The aim here is to find the biaxial strain in the (110) plane that gives LiCl (rock salt) a minimum direct gap of 6.462 eV within 0.020 eV. All calculations were done with LDA in Quantum ESPRESSO 7.5. Only -2, -1, 0, +1 and +2 % can be used as settings.

The first run, at 0 %, gives 6.598 eV. Because the result is too high and a single point gives no direction, the next run was at +2 %. It yields 6.308 eV. A linear estimate from the last two points gives about +0.9 %, so I chose the nearest available setting, +1 %. This yields 6.454 eV. This falls within the tolerance, which ends the search after three runs.

The table below lists all runs described above, in the order in which I carried them out.

| strain (%) | minimum direct gap (eV) |
|---|---|
| 0 | 6.598 |
| 2 | 6.308 |
| 1 | 6.454 |